Adjustment of the biaxial strain in the (0001) plane for a chosen volume per atom of FeNi (R-3m)

The question here is at which biaxial strain in the (0001) plane the volume per atom of FeNi (R-3m) reaches 11.58 Å³, within 0.01 Å³. I answered it with PBE calculations in SIESTA. Only a fixed set of settings could be run, namely 0, +0.5, +1 and +1.5 %.

I began at 0 %, which gave 11.34 Å³. The last result was too low, and because stretching a crystal usually gives it more volume, the following run used +1 %. It returned 11.49 Å³. A straight line through the last two runs reaches the target at about +1.60 %. The nearest available setting is +1.5 %, and it gave 11.58 Å³. Since this value lies within the tolerance, no further runs were needed, and the search took three runs in total.